Screening films that contain indium for a target ionisation energy

Among 12 films that contain indium, I am looking for one with an ionisation energy of 5.410 eV, within 0.030 eV. I calculate the ionisation energy one candidate at a time with LDA in SIESTA 5.4.2. The starting point was a set of structures relaxed earlier with PBE.

The table below gives the band gap of each candidate, as known from earlier calculations.

```
candidate           crystal structure    film  band gap (eV)
In5AsP4(11-20)                    R3m   8.5 Å           1.12
Ga2In3AsP4(11-20)                 R3m   6.2 Å           0.58
AlIn2Sb3(100)                   I-4m2   9.2 Å           0.77
AlGa2In2As5(11-20)                R3m   4.2 Å           1.65
Ga3InSb4(11-20)                   R3m   8.9 Å           0.59
AlIn2N3(100)                   Cmc2_1  15.4 Å           0.82
GaIn2Sb2As(11-20)                P3m1   4.5 Å           1.19
InAlN2(11-20)                    P3m1   5.0 Å           0.65
MgGaInO4(11-20)                   R3m   5.1 Å           1.38
GaInBAs3(11-20)                  P3m1   3.9 Å           1.52
GaIn2As3(11-20)                  P3m1   8.5 Å           0.87
In5Sb2As3(100)                   Imm2   6.8 Å           0.46
```

I used a trend from earlier results for films that contain indium. Those with a larger band gap mostly also have a higher ionisation energy.

1. The first calculation, for GaIn2Sb2As(11-20), gives 5.051 eV.
2. The value is too low. So the next pick is AlGa2In2As5(11-20), whose band gap is larger, at 1.65 eV. It gives 5.456 eV.
3. From a linear estimate over the last two runs, the band gap should be about 1.60 eV. The closest remaining candidate is GaInBAs3(11-20) at 1.52 eV, which gives 5.430 eV.

This is the crystal I was looking for, so the search ends after three runs.